Goal: pick, from 11 crystals of space group R-3c, a crystal with a band gap of 4.8 eV within 0.2 eV. The band gap comes from SCAN runs in VASP, one candidate at a time. The crystal structures come from an earlier relaxation with r2SCAN. The mean atomic mass is known beforehand for each candidate:

| candidate | mean atomic mass (u) |
|---|---|
| LuBO3 | 47 |
| AlInO3 | 38 |
| MnCO3 | 23 |
| ScBO3 | 21 |
| NiBiO3 | 63 |
| LaYO3 | 55 |
| MgCO3 | 17 |
| CdGeO3 | 47 |
| LuAsO3 | 60 |
| GaInO3 | 47 |
| LuInO3 | 68 |

Within crystals of space group R-3c, a higher mean atomic mass mostly means a smaller band gap, as earlier results show. This trend steers the selection.

First, LuBO3 yields 5.6 eV. The result exceeds the target. We move to a higher mean atomic mass and take LaYO3 (55 u), which yields 4.9 eV. That result matches the target within the tolerance, and this crystal is the one the search looks for.